**The mean nearest-neighbour distance of crystals that contain platinum and a search for a set value**

The task is to find, among 10 crystals that contain platinum, a crystal whose mean nearest-neighbour distance is 2.607 Å within 0.010 Å. Each candidate is calculated in turn with PBE+D3(BJ), using the unnamed plane-wave code. Each candidate comes with its mean atomic mass, which is already known:

```
candidate  structure  mean atomic mass (u)
PtSeS           P3m1                   102
TiPtSe4         P2/m                    93
PtSnTe4         P3m1                   137
ZrPtS4           P-1                    69
HfPt3Te8        C2/m                   149
PtSnS4          P3m1                    74
PtSnSe4         P3m1                   105
TiPtSe4        P-3m1                    93
Pt2SeS3         P3m1                    94
PtW2Se2S4         Cm                    94
```

Among crystals that contain platinum, a higher mean atomic mass mostly goes with a larger mean nearest-neighbour distance, as earlier results show. The search uses this to pick candidates.

The calculation for Pt2SeS3, the first candidate, gives 2.423 Å. Below the target: the next choice is PtSnTe4, with a higher mean atomic mass of 137 u, giving 2.838 Å. From a straight line through the two latest results, the target lies at a mean atomic mass of roughly 113 u. We take PtSnSe4, with 105 u, and obtain 2.623 Å. A straight line through the last two results puts the target at a mean atomic mass of about 103 u. Of the remaining candidates, PtSeS comes nearest, at 102 u, and gives 2.452 Å. Outcome of the search: no crystal found. The guiding rule, applied to the data collected, narrows the mean atomic mass of the wanted crystal to the range from 102 u to 105 u. No candidate left untried has a mean atomic mass inside it. Closest so far: PtSnSe4, at 2.623 Å.